Target for this search: a density of 3.19 g/cm³ for Si3Ge (R3m), within 0.01 g/cm³, set by choosing the biaxial strain in the (0001) plane. The runs are done with PBEsol in GPAW 26.7.0. The available settings are -2.4, -1.2, 0, +1.2 and +2.4 %, and runs at settings in between are not possible.

The first run, at +2.4 %, gives 3.02 g/cm³. At present the value is too low. Physics tells us that stretching a crystal usually lowers its density, so 0 % comes next. Its result is 3.14 g/cm³. Next, −1.2 % is chosen as the setting nearest to −1.0 %, where a straight line through the last two runs meets the target. It gives 3.19 g/cm³. This lies within the tolerance, so the search ends here.